# Search over share of In replaced by Al for the band gap of ScInN2 (Pmm2)

Target: a band gap of 0.961 eV for ScInN2 (Pmm2), to within 0.030 eV. Variable: share of In replaced by Al. Calculations: PBEsol, VASP. Calculations are available only at 0, 33.3, 66.7 and 100 %.

The first run, at 33.3 %, gives 1.032 eV.

The result lies above the target. To find out which way the value moves, a run at 0 % is made, giving 1.354 eV.

That step went the wrong way, so the setting is changed to the other side, 66.7 %. Result: 0.940 eV.

This is within the tolerance of the target, and the search ends.

Interpolation between the runs puts the exact value of 0.961 eV at about 59.1 %.

Complete list of runs, in order of execution:

\begin{tabular}{lr}
\hline
share replaced (\%) & band gap (eV) \\
\hline
33.3 & 1.032 \\
0 & 1.354 \\
66.7 & 0.940 \\
\hline
\end{tabular}